Question: which of 14 crystals that contain aluminium has a maximum zone-centre phonon frequency without LO shift of 2352.16 cm⁻¹, within 20.00 cm⁻¹? We calculate the maximum zone-centre phonon frequency without LO shift with MACE-MPA-0 in MACE, one candidate at a time. Known mean nearest-neighbour distances of the candidates, from earlier calculations:

| candidate | mean nearest-neighbour distance (Å) |
|---|---|
| AlHO2 (Pmn2_1) | 1.37 |
| Al4CoRh (P4/mmm) | 2.47 |
| AlCu2Sb (Pmn2_1) | 2.53 |
| AlNiRuMo (P4mm) | 2.56 |
| TiAl4Co (Amm2) | 2.57 |
| Al5As2P2N (R3m) | 2.26 |
| Al4Sb3As3P4 (R3m) | 2.48 |
| Al3SbAsP (Cm) | 2.44 |
| Sc3Al3Ga2N8 (Cm) | 2.05 |
| Al2GaB3Sb6 (P3m1) | 2.41 |
| Al3B2Sb2As3 (R3m) | 2.35 |
| Sc2Al3Pd3 (P-4m2) | 2.81 |
| AlNiCu (I-4m2) | 2.41 |
| AlGaSbP (Pmm2) | 2.47 |

In earlier results for crystals that contain aluminium, mean nearest-neighbour distance and maximum zone-centre phonon frequency without LO shift mostly move in opposite directions: a larger mean nearest-neighbour distance, a lower maximum zone-centre phonon frequency without LO shift. That tells us where to look. First candidate: AlCu2Sb. Its maximum zone-centre phonon frequency without LO shift comes out at 263.83 cm⁻¹. Too low. So next a crystal with a smaller mean nearest-neighbour distance: AlHO2, whose mean nearest-neighbour distance is 1.37 Å. It gives 2352.74 cm⁻¹. This is the crystal that was sought, with a value matching 2352.16 cm⁻¹.